## Matching of a target volume per atom within a set of crystals of space group I4_1/amd

The task is to identify which of 10 crystals of space group I4_1/amd has a volume per atom of 25.9 Å³ within 0.9 Å³. Candidates are calculated one after another with PBE, using VASP.

The mean atomic mass of each candidate is already known and is listed in the following table.

| candidate | mean atomic mass (u) |
|---|---|
| Zn2H | 43.92 |
| NaLaTe2 | 104.27 |
| Ba | 137.33 |
| As2Te | 92.48 |
| SbSe2 | 93.23 |
| TeS2 | 63.91 |
| Lu | 174.97 |
| La2O | 97.94 |
| Al2Co | 37.63 |
| RuC2 | 41.70 |

Among crystals of space group I4_1/amd, earlier results indicate that the volume per atom is mostly larger where the mean atomic mass is higher. This trend was used in selecting candidates. The search is started with TeS2, which gives 22.4 Å³. As the value falls short of the target, a candidate with a higher mean atomic mass is chosen, namely As2Te (92.48 u), which yields 24.6 Å³. The straight line through the latest two results reaches the target near a mean atomic mass of 109.36 u. NaLaTe2, whose mean atomic mass of 104.27 u is the closest of the remaining candidates, is calculated next and gives 34.8 Å³. A linear estimate from the two most recent results points to a mean atomic mass of about 93.98 u. The nearest remaining candidate is SbSe2, with 93.23 u, for which 25.4 Å³ is obtained. As this value lies within the tolerance of the target, the search among the crystals was concluded with this candidate.